Which of 15 crystals of space group R3 has a formation energy of -1.8281 eV/atom, within 0.1000 eV/atom? The formation energy is calculated with PBEsol in GPAW 26.7.0, one candidate at a time. Known values of mean nearest-neighbour distance from earlier calculations:

| candidate | mean nearest-neighbour distance (Å) |
|---|---|
| Na2TiMoO6 | 1.9378 |
| Pt3TeSe3S2 | 2.4728 |
| YScAl2O6 | 1.9745 |
| MnIn2CdCl6 | 2.6056 |
| MgCdSn2O6 | 2.0660 |
| NaLiBi2O6 | 2.1103 |
| HfZn2PbO6 | 2.0209 |
| GePb6C5 | 2.3217 |
| ZrTiCd2O6 | 2.0268 |
| Mg2TiGeO6 | 1.9097 |
| Ni3PtGe4 | 2.4690 |
| MgTi2GeO6 | 1.9358 |
| Lu2YScO6 | 2.1397 |
| Si5Ge2PbC4 | 2.0250 |
| AlBi3O6 | 2.0615 |

For crystals of space group R3, earlier results link a larger mean nearest-neighbour distance to a higher formation energy in most cases, which guides the choice of candidate.

Calculated first, NaLiBi2O6 gives -1.2130 eV/atom. The value is too high, so HfZn2PbO6 is tried next for its smaller mean nearest-neighbour distance of 2.0209 Å. It gives -1.8682 eV/atom. Being close enough to -1.8281 eV/atom, this crystal ends the search.